The aim was to find which of 10 indium-doped crystals that contain sulfur had a change in volume per atom of 1.45 %, within 0.10 %. The change in volume per atom was calculated with SevenNet-0+D3(BJ) in SevenNet, one candidate at a time.

The following table gives the distance to the site's neighbours of the candidates, as found in earlier calculations.

| candidate | crystal structure | defect | mean distance to neighbours (Å) |
|---|---|---|---|
| Zn5CdTe5S | P3m1 | In-doped, cell of 48 atoms | 2.80 |
| WMoS4 | P-6m2 | In-doped, cell of 24 atoms | 2.51 |
| MoSeS | C2/m | In-doped, cell of 24 atoms | 2.60 |
| HfTiSn2S8 | P3m1 | In-doped, cell of 36 atoms | 2.61 |
| ZrSnS4 | P3m1 | In-doped, cell of 24 atoms | 2.62 |
| SnS2 | CdI2 type | In-doped, cell of 27 atoms | 2.63 |
| TiSnS4 | P3m1 | In-doped, cell of 24 atoms | 2.59 |
| GeS2 | P4_2/nmc | In-doped, cell of 54 atoms | 2.47 |
| SiS2 | P2_1/c | In-doped, cell of 36 atoms | 2.47 |
| CdHgSeS | R3m | In-doped, −1.5% biaxial strain in the (0001) plane, cell of 28 atoms | 2.53 |

Since earlier results for indium-doped crystals that contain sulfur had mostly paired a larger distance to the site's neighbours with a smaller change in volume per atom, this relation was used to pick the next candidate.

The first candidate was In-doped Zn5CdTe5S, with a change in volume per atom of 0.15 %. The value lay below the target. In-doped SnS2, with a smaller distance to the site's neighbours of 2.63 Å, was calculated next and gave 0.09 %. Against the rule of thumb, the result for In-doped SnS2 lay further from the target than before. The distance to the site's neighbours thus did not account for everything, and the search proceeded. Since the value was below the target, the search moved to a smaller distance to the site's neighbours with In-doped CdHgSeS, at 2.53 Å, which gave 0.02 %. With In-doped CdHgSeS, the result went the wrong way despite the rule of thumb, which showed that the distance to the site's neighbours alone did not settle the matter. The search was continued. Since the value was below the target, the search moved to a smaller distance to the site's neighbours with In-doped GeS2, at 2.47 Å, which gave 1.41 %. This crystal met the tolerance, and the search stopped after four runs.